The question here is at which biaxial strain in the (001) plane the minimum direct gap of Ta2O5 (C2/c) reaches 5.048 eV, within 0.004 eV. Calculations with HSE06 in the unnamed plane-wave code are used to answer it. The calculations were performed on crystal structures previously relaxed with r2SCAN. Calculations can be run only at the following settings: -1.5, -1, -0.5 and 0 %.

Starting at 0 %, the calculation gives 4.939 eV. The starting setting sat at the edge of what is available, and the value it produced is too low. That leaves only settings on one side. Running −1 % next gives 5.040 eV. Going the same way, further than before, the run at −1.5 % gives 5.050 eV. That result is close enough to 5.048 eV, and the search stops. Interpolation between the runs puts the exact value of 5.048 eV at about −1.400 %.